To find the strain along [001] under uniaxial stress that gives Ga4Hg11P4Cl16 (C2/m) a band gap of 2.549 eV (within 0.005 eV), we ran a series of r2SCAN+D4 calculations in the unnamed code. Before these calculations, all structures had been relaxed with LDA. Only the settings -2, -1, 0, +1 and +2 % can be used here, so any value in between has to be judged from these runs.

Run 1 is at -2 % and yields 2.570 eV. Starting from an extreme setting, the first result was too high. Settings on that side are exhausted by definition, so we move inward to 0 %. The result there is 2.523 eV.

Drawing a straight line through the last two results, the target falls at about -1.1 %. The nearest setting we can use is -1 %. It gives 2.552 eV. This falls inside the tolerance, so no further runs are needed. In total the search took three runs.